At what biaxial strain in the (001) plane does the strain normal to the plane of IrMoO5 (Amm2) come to -0.3 %, within a tolerance of 0.1 %? Calculations with PET-OMat-S in UPET are used to find out. For this question the available runs cover -1.6, -0.8, +0.8 and +1.6 % only.

At +1.6 %, the starting point, the calculation yields -0.6 %. Given that a crystal that is stretched in a plane usually gets thinner across it, a result that is too low calls for a move toward -0.8 %. The run there gives 0.3 %. A straight line through the last two runs reaches the target at about +0.80 %. The nearest available setting is +0.8 %, which gives -0.3 %. This meets the target of -0.3 % within the tolerance, and the search is complete.